The aim was to find the pressure that brings the lattice parameter b of NaLiSi2 (Imm2) to 6.856 Å, within 0.003 Å. I calculated it with PBE in VASP. Only the settings 0, 1.5, 3 and 6 GPa are open to calculation here.

At 0 GPa, the first run gives 6.949 Å. The current value is too high. From physics, pressure usually shortens the lattice parameters. The next setting is therefore 3 GPa, and there the value is 6.856 Å. This is within the tolerance, so I ended the search here.